This search fixes the share of Sn replaced by Ge for which SiSn (rock salt) reaches a mean nearest-neighbour distance of 2.596 Å, give or take 0.010 Å. Calculations: r2SCAN, the unnamed code. The setup allows runs at 0, 25, 50, 75 and 100 % and at no other settings.

We start at 25 % and get 2.765 Å. That is too high, and one run does not show which way to go. A second run at 50 % gives 2.698 Å. Right direction, too short a step. The next run at 75 % gives 2.663 Å. Still short of the target after a step in the right direction. A run further on, at 100 %, gives 2.600 Å. This is within the tolerance, so the search stops here.